## Search over biaxial strain in the (0001) plane for a prescribed density of Al3SbAs2 (P3m1)

To identify the biaxial strain in the (0001) plane giving a density of 4.021 g/cm³ (tolerance 0.006 g/cm³) for Al3SbAs2 (P3m1), we performed LDA calculations in GPAW at several settings. Runs are available at -1, -0.5, 0, +0.5 and +1 % and at no other settings.

The initial setting of +1 % results in 3.958 g/cm³.

Given that stretching a crystal usually lowers its density, and that the value found so far is too low, the search continues at +0.5 %. The result there is 3.988 g/cm³.

From the last two runs, a linear estimate puts the target at approximately −0.05 %. At 0 %, the closest available setting, the value is 4.018 g/cm³.

As this falls within the tolerance, the search stops, having taken three runs in total.